Of 10 crystals of space group P3m1, we looked for one with a minimum optical phonon frequency of 80.9 cm⁻¹ to within 4.0 cm⁻¹, calculating the minimum optical phonon frequency with PBEsol+D3(BJ) in SIESTA for one candidate at a time.

Earlier calculations had given the bulk modulus for every candidate, as listed below.

```
candidate   bulk modulus (GPa)
Ga2AsP                   79.28
Zn2PBr                   46.93
Al2PN                   116.98
GaInSb2                  51.04
MgGeN2                  137.91
AlIn5P6                  72.62
MgZnSe2                  55.07
Al3P2N                  104.38
MgSnN2                  122.24
Zn2HgTe2Se               57.70
```

We relied on a trend seen earlier for crystals of space group P3m1, where those with a higher bulk modulus mostly also had a higher minimum optical phonon frequency.

The search began with MgSnN2, at 124.5 cm⁻¹.

The result was above the target, so Ga2AsP came next, at a lower bulk modulus of 79.28 GPa. It gave 58.4 cm⁻¹.

A linear estimate from the last two results gave a bulk modulus of about 93.90 GPa. The closest remaining candidate was Al3P2N (104.38 GPa), which gave 82.8 cm⁻¹.

This was the crystal the search had been looking for, found after three runs.